# Selection of a crystal with a required Sommerfeld coefficient from crystals that contain molybdenum

From a set of 11 crystals that contain molybdenum, a crystal with a Sommerfeld coefficient of 1.50 mJ/(K²·mol of atoms) (tolerance 0.08 mJ/(K²·mol of atoms)) is sought. The calculations are carried out with PBEsol+DMFT in w2dynamics, for one candidate at a time. The structural parameters on which these values rest were obtained in an earlier relaxation with r2SCAN. The calculations assume a paramagnet at 600 K.

The maximum instantaneous d-shell moment of each candidate is known from earlier calculations and is listed below.

\begin{tabular}{lr}
\hline
candidate & max. instantaneous moment of a d shell (μB) \\
\hline
TaMoCN (Pmm2) & 1.68 \\
W3Mo (Fm-3m) & 1.71 \\
ZrMo3CN3 (P3m1) & 1.71 \\
GaMoO4 (Cmmm) & 1.59 \\
Mo2O3 (R-3c) & 1.63 \\
WMoSiC (Pmm2) & 1.72 \\
VMo4Si2Ge (I4/mcm) & 1.85 \\
TaMoSi (Fmmm) & 1.77 \\
Pd4Mo (I4/m) & 1.90 \\
WMoSiGe3 (Amm2) & 1.69 \\
MoSiC2 (R3m) & 1.75 \\
\hline
\end{tabular}

The search is guided by earlier results for crystals that contain molybdenum: in these, a larger maximum instantaneous d-shell moment is mostly accompanied by a larger Sommerfeld coefficient.

The initial calculation, for Pd4Mo, returns 2.41 mJ/(K²·mol of atoms). Too high, so TaMoSi is tried next, with a smaller maximum instantaneous d-shell moment of 1.77 μB. Its result is 2.26 mJ/(K²·mol of atoms). With the value too high, TaMoCN is chosen next for its smaller maximum instantaneous d-shell moment of 1.68 μB. The calculation returns 0.24 mJ/(K²·mol of atoms). A straight line through the last two results puts the target at a maximum instantaneous d-shell moment of about 1.74 μB. Among the remaining candidates, MoSiC2 comes nearest, with 1.75 μB, and it gives 0.96 mJ/(K²·mol of atoms). The search ends here without a match. Judging by the results obtained so far and by the rule that guided the search, the crystal sought should have a maximum instantaneous d-shell moment between 1.75 μB and 1.77 μB, yet none of the candidates not yet computed falls within that interval. The closest value found was that of MoSiC2, at 0.96 mJ/(K²·mol of atoms).